Locating a specified band gap among crystals of space group I-4

Candidates: 15 crystals of space group I-4. The band gap of each is calculated in turn with AM05 in SIESTA until one reaches 4.2 eV within 0.2 eV.

For each candidate, mean nearest-neighbour distance is already available from earlier calculations:

```
candidate,mean nearest-neighbour distance (Å)
CaIn2Te4,2.8611
LaScNb2O8,1.9585
AlGaAg2S4,2.3417
AlGaAu2S4,2.3396
ZrHfSiGeO8,1.7985
Si4Ge5Sn,2.4400
V4Ge5Sn,2.4163
Ga2CdS4,2.3407
Cu2ZnSnS4,2.3188
In2CdTe4,2.8232
GaCuBTe4,2.3893
Ga2CdO4,1.9114
Ge5SnPb4,2.7216
LaYNb2O8,1.9660
BBiO4,1.5778
```

The choice of candidate follows a trend seen in earlier results for crystals of space group I-4. There, a larger mean nearest-neighbour distance mostly comes with a smaller band gap.

The search starts with LaScNb2O8, which gives 3.4 eV. The result is below the target, so the next candidate has a smaller mean nearest-neighbour distance: ZrHfSiGeO8, at 1.7985 Å. It gives 4.1 eV. This crystal is the one sought. The search is complete.